Search for a target volume per atom in a set of crystals of three elements

The aim is to find, among 9 crystals of three elements, a crystal whose volume per atom is 23.27 Å³ to within 0.50 Å³. Candidates are calculated one after another using PBE+U in VASP. Each candidate is listed below together with its known mean atomic mass.

| candidate | structure | mean atomic mass (u) |
|---|---|---|
| Ni3NF12 | Im-3m | 26.1 |
| V2S3O10 | C2/c | 23.9 |
| Eu3Gd2Al5 | Pmmn | 90.5 |
| EuCu5Sn | P6_3/mmc | 84.1 |
| Eu3Ni3Sb4 | I-43d | 111.9 |
| RbCoF4 | Amm2 | 36.7 |
| Cs4Cr2O5 | C2/c | 65.1 |
| LiMn3O4 | C2/m | 29.5 |
| NaCrF4 | P2_1/c | 25.2 |

Previous calculations on crystals of three elements show that a larger volume per atom is mostly found together with a higher mean atomic mass. The next candidate is chosen with this in mind.

The search starts with Ni3NF12, and the result is 13.66 Å³. Being too low, the last result points to a higher mean atomic mass. EuCu5Sn, with 84.1 u, is calculated next and gives 16.61 Å³. Since the value falls short of the target, the next candidate has a higher mean atomic mass. This is Eu3Ni3Sb4 (111.9 u), which yields 23.46 Å³. Since the value is sufficiently close to the target of 23.27 Å³, this is the crystal that was being looked for. The search required three runs.